Target: a density of 4.897 g/cm³ (tolerance 0.008 g/cm³) for Li4NiPdAs4 (C2/m), to be reached by adjusting the biaxial strain in the (001) plane. Method LDA, code SIESTA 5.4.2. Only the settings -1, -0.5, 0, +0.5 and +1 % are available for runs.

A first calculation at 0 % yields 4.939 g/cm³.

The result so far is too high, and stretching a crystal usually lowers its density. This points to +1 %. Result: 4.863 g/cm³.

From the last two runs, a linear estimate gives roughly +0.55 %. The closest setting that can be used is +0.5 %. It yields 4.901 g/cm³.

This matches the target within tolerance. Three runs in total.